Screening of crystals of space group Pmma for a chosen transverse speed of sound

To find which of 12 crystals of space group Pmma has a transverse speed of sound of 3.579 km/s within 0.080 km/s, I calculated the candidates one by one using UPET at the PET-OMat-S level. For each candidate, the mean nearest-neighbour distance was already available from earlier calculations. These values are as follows.

| candidate | mean nearest-neighbour distance (Å) |
|---|---|
| Pt2SiGe | 2.4829 |
| TaNbCN | 2.2214 |
| RuWO5 | 1.9180 |
| ZrTiGe2 | 2.7199 |
| FeRuSi4 | 2.3565 |
| TiCo4W | 2.4598 |
| FeCoNi2 | 2.4821 |
| TaNbN2 | 2.2194 |
| ZrPtSi2 | 2.5721 |
| SrCa | 4.0326 |
| NbVW2Si4Ge4 | 2.6381 |
| TiCo4Mo | 2.4566 |

Among crystals of space group Pmma, a larger mean nearest-neighbour distance has mostly gone with a lower transverse speed of sound in earlier results. This guided the choice of candidates.

A first calculation for TiCo4W gave 3.296 km/s. As the result was below the target, the next candidate needed a smaller mean nearest-neighbour distance. TaNbCN, with 2.2214 Å, gave 3.629 km/s. This crystal is the one that was sought, and the search ended after two runs.